**Locating the biaxial strain in the (001) plane that yields a desired strain normal to the plane for Mo (bcc)**

This section locates the biaxial strain in the (001) plane at which the calculated strain normal to the plane of Mo (bcc) equals −0.537 %, within 0.100 %. All runs use PBEsol in the unnamed plane-wave code. No setting other than -1.6, -0.8, +0.8 and +1.6 % can be sampled.

The search begins at −0.8 %, with a result of 0.518 %. +1.6 % is chosen next because the value is too high and a crystal that is stretched in a plane usually gets thinner across it. This run gives −1.039 %.

From a straight line through the last two runs, the target lies near +0.83 %. Running at the nearest setting, +0.8 %, yields −0.507 %. No further adjustment is required, as this result meets the tolerance.